Finding the biaxial strain in the (001) plane that gives ZrHfTi2O8 (Pm) a target band gap

This search asks which biaxial strain in the (001) plane gives ZrHfTi2O8 (Pm) a band gap of 3.323 eV, within 0.007 eV. The calculations are done with PBEsol in Quantum ESPRESSO. We took structures that had already been relaxed with PBE. Runs can be done at -0.8, 0, +0.8 and +1.6 %, but not at any setting in between or beyond.

A first calculation at 0 % yields 3.274 eV. Since the result is too low and the direction is not yet known, we make a second run at +1.6 %. The result is 3.186 eV.

A straight line through the last two runs reaches the target at about -0.89 %. The nearest available setting is -0.8 %, which gives 3.323 eV. That falls close enough to 3.323 eV, and the search is done.